## Search among crystals that contain indium for a target transverse speed of sound

The question was which of 13 crystals that contain indium has a transverse speed of sound of 2.26 km/s, within 0.06 km/s. We calculated the transverse speed of sound for one candidate at a time with PET-OMat-S in UPET.

The volume per atom of each candidate was already known from earlier calculations and is listed below.

```
candidate   structure  volume per atom (Å³)
In2Cu2Te3S         C2                  28.5
InB5P6             Cm                  13.8
InFe2Co4Ge     P4/nmm                  12.6
ScIn2N3          P3m1                  15.6
Al2Ga2InP5        R3m                  21.9
GaIn2As3        I-4m2                  27.7
InTlAsP          Pmm2                  29.2
AlIn5As4P2       Pmm2                  27.4
InBP2           P-4m2                  18.0
AlInBiAs         Pmm2                  31.3
GaIn2SbP2        Imm2                  27.4
V3In2N         P4_132                  14.2
GaIn4Sb2P3       Imm2                  29.0
```

Earlier results for crystals that contain indium showed that those with a larger volume per atom mostly have a lower transverse speed of sound. This guided the choice of candidates.

A first calculation for V3In2N gave 2.91 km/s. This was too high, so a crystal with a larger volume per atom came next: InBP2, whose volume per atom is 18.0 Å³. It gave 3.31 km/s. Against the rule of thumb, InBP2 took the result further from the target. The volume per atom alone did not decide it, and we continued. Since the result was too high, we chose GaIn2SbP2, with a larger volume per atom (27.4 Å³). Its result was 2.51 km/s. The last two results, on a straight line, pointed to a volume per atom of about 30.3 Å³. Among those left, AlInBiAs (31.3 Å³) was nearest. Its result was 1.92 km/s. Joining the last two results by a straight line gave a volume per atom of about 29.1 Å³. We took InTlAsP, the nearest remaining candidate at 29.2 Å³, and got 1.99 km/s. The result fell short of the target, so we went to GaIn2As3, whose volume per atom of 27.7 Å³ is smaller. It gave 2.29 km/s. This crystal met 2.26 km/s, which ended the search after six runs.